# Finding the pressure at which ZnSiN2 (P3m1) reaches a target band gap

At which pressure does the band gap of ZnSiN2 (P3m1) reach 0.66 eV, within 0.01 eV? This question is answered by calculations with PBE in VASP. Runs are available at 0, 1.5, 3, 4.5 and 6 GPa and at no other settings.

Starting at 0 GPa, the value comes out as 0.61 eV. An extreme setting was tried first. Its result falls short of the target, which leaves settings on one side only. Next: 3 GPa, with 0.69 eV. The last two runs suggest, by a linear estimate, a setting of about 1.9 GPa. The closest one available is 1.5 GPa, and it yields 0.65 eV. This agrees with the target of 0.66 eV within the tolerance, which concludes the search after three runs.